The target was a Poisson's ratio of 0.206 for Mg2Si (antifluorite), with a tolerance of 0.002, and the setting to find was the pressure. All runs used PBEsol in VASP. Runs were possible at 0, 2, 4 and 6 GPa and at no other settings.

Starting at 0 GPa, I got 0.176. The result from the first run, made at an end setting, was too low. Because no setting existed past that end, the search could only continue in one direction, and 2 GPa gave 0.193. A straight line through the last two runs reached the target at about 3.5 GPa. The nearest available setting was 4 GPa, which gave 0.207. With that run inside the tolerance, the search was complete after three runs.